We want to find, among 10 crystals that contain gallium, one with a band gap of 0.46 eV give or take 0.04 eV. Each candidate is calculated in turn using FLEUR MaX-R8.1 with WC. The structures used here were relaxed beforehand with r2SCAN. To guide the choice, here is the known mean atomic mass of each candidate.

```
candidate    structure  mean atomic mass (u)
BaGaGeF         P4/nmm                    75
BaGa4Sn           P3m1                    89
GaInN2            R-3m                    53
GaGe       zinc blende                    71
GaFeCo2        Heusler                    61
GaN           P4_2/mnm                    42
Ti3Ga         P6_3/mmc                    53
GaInS3             R3c                    56
GaCuO2            R-3m                    41
Ga4SbP3          P-43m                    62
```

In earlier results for crystals that contain gallium, the band gap was mostly smaller where the mean atomic mass was higher. We use that to pick the next candidate.

First up is GaGe. The calculation gives a band gap of 0.00 eV. The result is below the target. Next is GaFeCo2, whose mean atomic mass is lower at 61 u, and it comes out at 0.00 eV. Too low, so we pick a candidate with a lower mean atomic mass. GaInN2 has 53 u and gives 0.47 eV. Since the value is within the tolerance, this is the crystal the search was meant to find.